Which of 12 crystals of three elements has a mean nearest-neighbour distance of 2.705 Å, within 0.030 Å? To answer this, the mean nearest-neighbour distance was calculated for one candidate at a time with r2SCAN in VASP.

Each candidate's mean atomic mass, known before the search, is shown below.

| candidate | mean atomic mass (u) |
|---|---|
| Ti5Se3S (Cm) | 56 |
| MnPtSn (P4_2/mmc) | 123 |
| InAsS4 (I-4) | 53 |
| TaReW (Amm2) | 184 |
| MgSc2Se4 (spinel) | 61 |
| HfNbC2 (P-6m2) | 74 |
| VMoC2 (P4/mmm) | 43 |
| TiTa2Ru3 (P4/mmm) | 119 |
| MgSnO3 (Cmcm) | 38 |
| HfGa6W (C2/m) | 98 |
| La3AlO6 (Amm2) | 54 |
| MoSiC2 (P6_3mc) | 37 |

The choice of candidates was guided by earlier results for crystals of three elements, in which those with a higher mean atomic mass mostly show a larger mean nearest-neighbour distance.

For MgSnO3, the first candidate, the result is 2.062 Å. Since the value falls short, a candidate with a higher mean atomic mass comes next. That is MnPtSn (123 u), which gives 2.708 Å. Because this result lies within the tolerance, this crystal is the one sought, identified after two runs.